**Screening crystals of space group Pmm2 that contain oxygen for a target band gap**

The aim here is to find which of 8 crystals of space group Pmm2 that contain oxygen has a band gap of 1.770 eV within 0.100 eV, calculating the band gap with PBEsol in GPAW for one candidate at a time. Known from earlier work, the formation energy of each candidate appears in the table below.

| candidate | formation energy (eV/atom) |
|---|---|
| TiPbBi2O6 | −1.650 |
| RbTiSeO | −1.536 |
| Ba2TaBiO6 | −2.461 |
| KTiSeO | −1.562 |
| HfSi2Ge2Sn3O16 | −2.121 |
| Mg2ZrTiO6 | −2.811 |
| Mg2ZrGeO6 | −2.390 |
| CsTiSeO | −1.537 |

Earlier results for crystals of space group Pmm2 that contain oxygen show that those with a higher formation energy mostly have a smaller band gap, and this guided the choice of candidates.

The first candidate is Mg2ZrGeO6, whose band gap comes out as 2.412 eV.

Since the result lies above the target, the next candidate has a higher formation energy. It is HfSi2Ge2Sn3O16, at −2.121 eV/atom, and it gives 1.717 eV.

That matches 1.770 eV within the tolerance, so this crystal is the one being looked for.